For SrZrFe4 (F-43m), I searched for the pressure that gives a maximum atomic spin moment of 1.850 μB within 0.020 μB, using PBE in CP2K. There are no runs outside 0, 4, 8, 12 and 16 GPa, so intermediate settings cannot be checked.

I began at 0 GPa and got 2.339 μB. Result of the first run is too high, and it was taken at the outermost setting. The search therefore continues on the only side left, with 4 GPa, giving 2.239 μB. A straight line through the last two runs hits the target at about 19.6 GPa. The nearest available setting is 16 GPa, which gives 1.841 μB. That is within the tolerance of the target, so the search stops here after three runs.